### Finding the strain along [001] under uniaxial stress that gives Hf4Si2GeSnO16 (P-4m2) a target density

For Hf4Si2GeSnO16 (P-4m2), the density should come to 7.30 g/cm³, within 0.01 g/cm³. Calculations with PBEsol in VASP determine the strain along [001] under uniaxial stress needed. Calculations are available only at the following settings: -1.6, -0.8, 0, +0.8 and +1.6 %.

Starting at +0.8 %, the run gives 7.32 g/cm³. So far the result is too high. It is known that stretching a crystal usually lowers its density. The search therefore continues with +1.6 % and obtains 7.30 g/cm³. That falls within the tolerance, which ends the search. It took two runs in total.